At what strain along [1-100] under uniaxial stress does the density of LaIr3Ge2 (P6/mmm) come to 13.095 g/cm³, within 0.010 g/cm³? To find out, we ran MACE-MPA-0 calculations in MACE at several settings. The calculations can only be carried out at -1.5, 0, +1.5 and +3 %, so the answer has to come from among these settings.

A first run at 0 % comes out at 13.288 g/cm³. Our current value is too high. Physics points the way here: stretching a crystal usually lowers its density. Following that, we moved to +1.5 % and obtained 13.191 g/cm³. A linear estimate based on the last two runs suggests about +3.0 %, so the next run is at +3 %, which comes out at 13.091 g/cm³. With that, the result sits within the tolerance of the target, and the search closes after three runs.